Here the task is to find, among 8 crystals that contain tin, a crystal whose maximum zone-centre phonon frequency without LO shift is 653.5 cm⁻¹, with a tolerance of 30.0 cm⁻¹. Each candidate is calculated separately with SevenNet-l3i5, running SevenNet.

The table below lists the mean nearest-neighbour distance of every candidate, taken from earlier calculations.

```
candidate   structure  mean nearest-neighbour distance (Å)
Ga2Pt3Sn2          Cm                                2.627
Ti2GeSnO6       Fm-3m                                2.119
Ge2SnTeSe2      P-3m1                                2.918
Si3Sn4C          P3m1                                2.418
HfZn2SnO6          R3                                2.022
Sn2CO            R-3m                                2.436
SnSiO4             P2                                1.722
Ni4SiSn         P-6m2                                2.385
```

For crystals that contain tin, I know from earlier results that the maximum zone-centre phonon frequency without LO shift mostly falls as the mean nearest-neighbour distance rises. Where I need a lower maximum zone-centre phonon frequency without LO shift, I pick a candidate whose mean nearest-neighbour distance is larger.

My first choice is SnSiO4, with a result of 1024.3 cm⁻¹. The result is too high. The next candidate should have a larger mean nearest-neighbour distance, so I take Ti2GeSnO6, with 2.119 Å, and obtain 853.8 cm⁻¹. A linear estimate from the last two runs gives a mean nearest-neighbour distance of about 2.585 Å. The closest candidate still available is Ga2Pt3Sn2, at 2.627 Å, and it comes out at 205.3 cm⁻¹. Drawing a straight line through the two latest points, I expect the target at a mean nearest-neighbour distance of about 2.276 Å. I take Ni4SiSn, at 2.385 Å, the nearest one left, and obtain 301.5 cm⁻¹. I was aiming for 653.5 cm⁻¹. By the guiding rule and what I have computed, the mean nearest-neighbour distance of the crystal I am after should lie between 2.119 Å and 2.385 Å. None of the remaining candidates sits in that interval, so I end the search. The closest was Ti2GeSnO6, at 853.8 cm⁻¹.